# Matching a target band gap within crystals of space group R3m that contain sulfur

This search goes through 11 crystals of space group R3m that contain sulfur to find one with a band gap of 0.74 eV, within 0.10 eV. The band gap is calculated for one candidate at a time, using HSE06 in VASP. These calculations start from structures that had already been relaxed with r2SCAN.

The table below gives the mean atomic mass of each candidate, which is known beforehand.

| candidate | mean atomic mass (u) |
|---|---|
| Cu2SiGeAs2S2 | 55.2 |
| Hg5Te4S | 154.5 |
| Cd5Te4S | 110.5 |
| Hg5TeSeS3 | 130.6 |
| HgS | 116.3 |
| Mg2SeS | 39.9 |
| Zn2Cd2TeS3 | 72.4 |
| Zn5Te4S | 86.9 |
| Zn3BeSeS3 | 47.5 |
| MgZnS2 | 38.5 |
| AuSbS2 | 95.7 |

Among crystals of space group R3m that contain sulfur, a higher mean atomic mass has mostly gone together with a smaller band gap in earlier results, which helps guide the choice here.

We start with Zn2Cd2TeS3, which gives 0.52 eV. That is too low. The next candidate, Cu2SiGeAs2S2, has a lower mean atomic mass (55.2 u) and gives 0.76 eV. So this crystal matches within the tolerance, and the search stops here.